Target: a volume per atom of 11.768 Å³ for Ta5NbN6 (Cm), within 0.010 Å³. The setting varied is biaxial strain in the (010) plane, and the volume per atom is calculated with PET-OMat-S using UPET. Only the following settings can be checked: -0.5, 0, +0.5 and +1 %.

Starting at 0 % yields 11.600 Å³. Current result: too low. It is known that stretching a crystal usually gives it more volume. That points to +0.5 %, which gives 11.682 Å³. The next setting comes from a straight line through the last two runs, which hits the target at roughly +1.02 %. Nearest available is +1 %, with 11.768 Å³. With 11.768 Å³ at +1 %, the target is reached in three runs.